Using r2SCAN in VASP 6.6.1, the elastic constant C13 is calculated for one candidate after another, in order to find which of 11 crystals that contain germanium reaches 15.0 GPa within 2.0 GPa. Earlier calculations provide the mean nearest-neighbour distance for every candidate, as shown below.

| candidate | structure | mean nearest-neighbour distance (Å) |
|---|---|---|
| GeSnSe2 | P4/mmm | 2.9143 |
| KGeSb | P6_3mc | 2.9713 |
| CsGeI2Br | P4/mmm | 3.1146 |
| CdGeAs2 | I-42d | 2.4977 |
| GeSn | P-3m1 | 2.6255 |
| GeS2 | P3_121 | 2.2310 |
| Zr2SiGeO8 | I-4m2 | 1.7600 |
| Si5GeSn2 | P-42m | 2.4453 |
| GeO2 | P3_121 | 1.7612 |
| Sr6SiGeO2 | P4/mmm | 2.7317 |
| HfSiGe2 | P-4m2 | 2.4789 |

The choice is guided by earlier results for crystals that contain germanium: where the mean nearest-neighbour distance is larger, the elastic constant C13 mostly takes a smaller value.

1. Starting with CsGeI2Br, the calculated elastic constant C13 is 10.0 GPa.
2. The value is too low. Taking KGeSb next, whose mean nearest-neighbour distance is 2.9713 Å and thus smaller, gives 14.4 GPa.

At 14.4 GPa, the result for KGeSb meets the target of 15.0 GPa, and the search is complete after two runs.